Which of 13 films with (001) faces has an electron affinity of 4.2 eV within 0.1 eV? To answer this, the electron affinity was calculated candidate by candidate using LDA in VASP. Prior to these calculations, the crystal structures were relaxed with r2SCAN.

The candidates and their band gaps, as obtained in earlier calculations, are as follows.

| candidate | crystal structure | film | band gap (eV) |
|---|---|---|---|
| GeO2(001) | P4_12_12 | 7.2 Å | 2.2 |
| NaAgCl2(001) | – | 11 Å, Na at the surface | 1.6 |
| AuO(001) | C2/c | 5.1 Å | 0.2 |
| CsAgCl2(001) | Cmcm | 11.1 Å | 2.5 |
| GaAs(001) | Pa-3 | 6.9 Å | 1.2 |
| HfO2(001) | P2_1/c | 5.2 Å | 4.1 |
| BaWO4(001) | I4_1/a | 9.4 Å | 4.4 |
| Y2HfO5(001) | Cmcm | 16.1 Å | 3.1 |
| CsReO4(001) | I4_1/amd | 7.3 Å | 4.3 |
| Al4GeO8(001) | C2/m | 22.7 Å | 2.2 |
| Ge2SnO6(001) | C2/c | 10.6 Å | 1.2 |
| Na4ZnCdS4(001) | I222 | 21.8 Å | 1.9 |
| CsI3(001) | Pnma | 15.1 Å | 1.9 |

Earlier results for films with (001) faces show that those with a larger band gap mostly have a smaller electron affinity. This trend guided the choice of candidates. For Na4ZnCdS4(001), the first candidate, the calculated electron affinity is 3.1 eV. The value lies below the target. GaAs(001), whose band gap is smaller at 1.2 eV, was calculated next and gives 4.2 eV. This crystal is the one sought, and the search ends after two runs.